# Screening of crystals of space group C2/m for a set minimum direct gap

Among 10 crystals of space group C2/m, a crystal with a minimum direct gap of 0.82 eV, within 0.20 eV, is sought. Each minimum direct gap comes from a PBE calculation in CP2K, done one candidate after another.

For the candidates, earlier calculations provide the volume per atom listed here.

```
candidate  volume per atom (Å³)
ScInO3                    13.12
Si                        21.19
CdPb5Te6                  34.35
ZrO2                      15.21
Y2Ge2O7                   14.52
LaLuTl2S4                 27.84
NaScSn2O6                 14.84
Sr2PtSeO6                 15.66
ZrHf3S8                   21.96
SiO2                       9.32
```

Among crystals of space group C2/m, a larger volume per atom has mostly gone with a smaller minimum direct gap in earlier results. The search uses this as a guide.

For the first candidate, LaLuTl2S4, the result is 1.71 eV.

CdPb5Te6 follows, as its volume per atom of 34.35 Å³ is larger and the last result was too high. The result is 0.94 eV.

Here the result falls within the tolerance, identifying this crystal as the one looked for.